We look among 10 crystals of space group P-6 that contain phosphorus for a shear modulus of 38.72 GPa, within 0.50 GPa. The shear modulus is computed for a single candidate at a time, using PET-MAD-S 1.6 in UPET. Earlier calculations supply one number per candidate: its formation energy. The table gives these numbers.

```
candidate     formation energy (eV/atom)
Ca3Ag3SbP2                       -0.8239
Ge3Sn3P5N3                        0.3560
Ge3Sn3P8                          0.0850
Ge3Sn3P2N6                        0.1768
Hf3Ru3As2P                       -0.9501
Ge3Sn3P6N2                        0.0577
Ca3Ag3AsP2                       -0.8840
Ca3Ag3As2P                       -0.8937
Ca6Ag6SbAsP4                     -0.8538
Ca3Ag3BiP2                       -0.7596
```

The choice follows a trend seen in earlier results for crystals of space group P-6 that contain phosphorus. In these crystals, the shear modulus mostly falls as the formation energy rises. A higher formation energy usually means a lower shear modulus.

The first candidate is Ca3Ag3SbP2. Its shear modulus comes out at 36.82 GPa. The result is below the target. We turn to a crystal with a lower formation energy: Ca3Ag3AsP2, at -0.8840 eV/atom. Its result is 40.92 GPa. Too high. Ca6Ag6SbAsP4 has a higher formation energy, namely -0.8538 eV/atom, so it comes next. It gives 38.73 GPa. So the search has found its crystal. It took three runs.